Target: a density of states near the Fermi level of 0.999 states/eV per atom for TaTe2 (P6_3/mmc), within 0.010 states/eV per atom. The number of layers is varied, and each run is calculated with PBE+D3(BJ) in VASP. Runs can be made at 1, 2, 3 and 5 layers and at no other settings.

Starting at 2 layers, the result is 0.893 states/eV per atom.

This is too low, and one run does not show which way to go. A second run at 1 layer gives 1.004 states/eV per atom. The result is within tolerance, which ends the search after two runs.